### Searching among crystals that contain selenium for a crystal with a chosen effective electron mass

Among 9 crystals that contain selenium, one with an effective electron mass of 0.765 mₑ within 0.030 mₑ is sought. The calculations use PBE+D3(BJ) in CP2K 2026.2, one candidate at a time. The crystal structures used here had been relaxed beforehand with PBEsol. Listed here is band gap for the candidates, as found in earlier calculations.

```
candidate     structure  band gap (eV)
CsSeCN             Pnma          3.778
Zn2Cd2TeSe2S         P3          0.942
NaLiSe2        P6_3/mmc          0.326
NaSbTeSe            R3m          0.826
Li2SeO4            Cmcm          3.542
ZnCd7Se8           P3m1          0.651
Mg3Se2S          Cmc2_1          2.692
Mg2Cd2HgSe5         R3m          0.476
Zn6Te2Se3S           P1          0.487
```

Earlier results for crystals that contain selenium show that those with a larger band gap mostly have a larger effective electron mass. This guides the choice among the candidates. The first candidate is ZnCd7Se8, with an effective electron mass of 0.067 mₑ. Since the result is too low, CsSeCN is chosen next for its larger band gap of 3.778 eV, and it gives 0.846 mₑ. Joining the last two results by a straight line gives a band gap of about 3.453 eV. Li2SeO4, with 3.542 eV, is nearest among those left and yields 0.746 mₑ. This crystal is the one that was looked for, and the search ends here.